For BN (P6_3/mmc), we look for the pressure at which the lattice parameter c equals 6.3309 Å within a tolerance of 0.0200 Å. The answer is found by running LDA calculations in ABINIT 10.8.3 at several settings. The settings available for runs are 0, 0.5, 1 and 2 GPa, and each run uses exactly one of them.

The initial run is made at 0 GPa and gives 6.5301 Å. The value so far was too high, and since pressure usually shortens the lattice parameters, the search moved to 1 GPa, which gave 6.3426 Å. This meets the target of 6.3309 Å within the tolerance, and the search stopped after two runs in total.